At what share of Ru replaced by Ir does the volume per atom of RuO2 (rutile) reach 10.61 Å³, within 0.01 Å³? We answer this with calculations using r2SCAN in the unnamed plane-wave code. Only the following settings are available for runs: 0, 25, 50, 75 and 100 %.

The first run, at 25 %, gives 10.44 Å³. Too low, but a single point says nothing about the slope. We therefore run at 75 %, which gives 10.56 Å³. If the value changes linearly, the target lies at about 96 %. So we take 100 %, the nearest setting, and find 10.61 Å³. That is within the tolerance, and the search is complete.